The target is a minimum direct gap of 10.007 eV for RbKMg2F6 (P4/mmm), within 0.010 eV. The setting to vary is the biaxial strain in the (001) plane. Each run uses HSE06@PBE in GPAW 26.7.0. The structures come from an earlier relaxation with PBEsol. We can run the calculation at -2.4, -1.6, -0.8 and 0 % only.

Start at 0 %. The result is 9.765 eV.
The first run sat at an end of the range. Its value was too low. So only the settings on one side are left. We try -1.6 % next and get 9.930 eV.
From the last two runs, a straight line puts the target at about -2.35 %. The nearest setting is -2.4 %. There we get 10.012 eV.
That is close enough. The search took three runs.

The table below lists all runs in the order in which they were made.

| strain (%) | minimum direct gap (eV) |
|---|---|
| 0 | 9.765 |
| -1.6 | 9.930 |
| -2.4 | 10.012 |